### ZrTi2Pb3O9 (Pmm2): finding the biaxial strain in the (001) plane that gives the wanted volume per atom

At what biaxial strain in the (001) plane does the volume per atom of ZrTi2Pb3O9 (Pmm2) reach 14.46 Å³, within 0.01 Å³? We answer this with PBE calculations in VASP. The calculations can be done at -0.8, 0, +0.8 and +1.6 %. No other settings are available.

We start at 0 %. The result is 14.36 Å³. We are below the target, but one run gives no direction. The second run, at +1.6 %, gives 14.15 Å³. The linear estimate from the last two runs is about −0.76 %. The nearest setting is −0.8 %. There we get 14.45 Å³. That falls within the tolerance. We are done after three runs.